This memo describes a search among 12 crystals of space group Amm2 for one with an effective hole mass of 0.640 mₑ, within 0.060 mₑ. Candidates are calculated one by one with r2SCAN in the unnamed plane-wave code. The table below lists the minimum direct gap of each candidate, as known from earlier calculations.

| candidate | minimum direct gap (eV) |
|---|---|
| Al2In2SbP3 | 1.000 |
| Zn7CdO8 | 0.888 |
| Sr2NbBiO6 | 3.836 |
| Ba2VSbO6 | 3.228 |
| Al2In2SbAs3 | 0.317 |
| MgZn7O8 | 1.404 |
| KScTi2O6 | 3.486 |
| Mg2ZnCdO4 | 2.054 |
| MgZnCd2Te4 | 1.496 |
| KLaHf2O6 | 4.281 |
| SnP2H5CI3 | 1.613 |
| Hf3SnO8 | 3.750 |

Previous results for crystals of space group Amm2 suggest that a larger minimum direct gap is mostly accompanied by a larger effective hole mass. The next candidate is chosen on this basis.

The search begins with Sr2NbBiO6. Its effective hole mass is calculated as 1.527 mₑ.

With the result too high, a candidate with a smaller minimum direct gap is selected, namely Mg2ZnCdO4 at 2.054 eV. It yields 2.345 mₑ.

The result for Mg2ZnCdO4 moved away from the target, contrary to the rule of thumb. This indicates that the minimum direct gap is not the sole factor. The search continues. To lower the result, the next crystal has a smaller minimum direct gap: Zn7CdO8, at 0.888 eV. Its calculation gives 0.451 mₑ.

Drawing a straight line through the two most recent results gives a minimum direct gap of roughly 1.004 eV. Among those left, Al2In2SbP3 (1.000 eV) is nearest and yields 0.225 mₑ.

Against the expected tendency, Al2In2SbP3 gives a result further from the target. The minimum direct gap evidently does not determine the outcome on its own, and the search proceeds. Since the result falls short of the target, the next candidate should have a larger minimum direct gap. This is SnP2H5CI3 (1.613 eV), which gives 0.790 mₑ.

The result lies above the target, so MgZn7O8 is taken next because of its smaller minimum direct gap of 1.404 eV. It gives 0.612 mₑ.

This is the crystal that was sought, and the search ends.